The aim is to find the strain along [110] under uniaxial stress at which the maximum zone-centre phonon frequency without LO shift of TiAl3 (Cu3Au type) reaches 393 cm⁻¹, within 2 cm⁻¹. Calculations with PET-MAD-S 1.6 in UPET are used to answer this. Calculations are available only at the settings -3, -2, -1 and 0 %.

Starting at 0 %, the calculation produces 362 cm⁻¹.

The result of the first run, made at an end of the range, is too low. Only settings on one side are left, and -2 % comes next, giving 380 cm⁻¹.

A straight line through the last two runs reaches the target at about -3.4 %. The nearest available setting is -3 %, which gives 392 cm⁻¹.

Since this value is within the tolerance of the target value, no further runs are needed.